Finding the number of layers that gives HfSe2 (CdI2 type) a target band gap

The goal is the number of layers that brings the band gap of HfSe2 (CdI2 type) to 1.10 eV, within 0.01 eV. We calculate with GLLB-SC in GPAW. The calculations start from structures already relaxed with PBE+D3(BJ). Runs exist only at the following settings: 1, 2, 3 and 4 layers.

The first run, at 4 layers, gives 1.00 eV. A value that is too low at the outermost setting leaves only one direction open. The search therefore tries 2 layers next and obtains 1.10 eV. The target, 1.10 eV, is reached within the tolerance, and the search stops.